**Finding the strain along [11-20] under uniaxial stress that gives Zr4ZnGeC2 (P-6m2) a target volume per atom**

We search for the strain along [11-20] under uniaxial stress that sets the volume per atom of Zr4ZnGeC2 (P-6m2) to 16.834 Å³ within 0.020 Å³. Each run uses PBE in VASP 6.6.1. Calculations are available only at -2.4, -1.2, 0, +1.2 and +2.4 %.

The first run, at 0 %, gives 16.936 Å³. The current result is too high. It is known that stretching a crystal usually gives it more volume. This points to -2.4 %, which yields 16.747 Å³. A straight line through the last two runs reaches the target near -1.3 %. The nearest available setting is -1.2 %. It gives 16.845 Å³. It matches 16.834 Å³ within the tolerance. The search ends after three runs.